Let us find the share of Rb replaced by K at which Rb3Bi (Fm-3m) reaches a volume per atom of 40.964 Å³, to within 0.300 Å³. We try settings one at a time, calculating each with VASP 6.6.1 at the r2SCAN level. Keep in mind that results can be obtained for 0, 33.3, 66.7 and 100 % only, so those are the settings we can check.

The first run, at 100 %, gives 39.866 Å³. We began at one end of the range and got a value below the target. The search can only continue in one direction now. Trying 33.3 % gives 43.323 Å³. A straight line through the last two runs reaches the target at about 79 %. The nearest available setting is 66.7 %, and it gives 41.004 Å³. We are within the tolerance now, and the search stops.

Here is the complete list of runs, in the order in which they were done.

| share replaced (%) | volume per atom (Å³) |
|---|---|
| 100 | 39.866 |
| 33.3 | 43.323 |
| 66.7 | 41.004 |